The question here is which strain along [110] under uniaxial stress brings the volume per atom of Al2Ga3Sb2As3 (I-4m2) to 26.30 Å³ within 0.01 Å³, and we address it with PET-OMat-S in UPET 0.3.1. Runs were possible at -0.75, 0, +0.75 and +1.5 % and at no other settings, which limits the question to these points.

A first calculation at +1.5 % gives 26.38 Å³.

The value so far was too high. Because stretching a crystal usually gives it more volume, the next run used +0.75 %, which gave 26.30 Å³.

That is close enough to the target of 26.30 Å³, and the search is complete after two runs.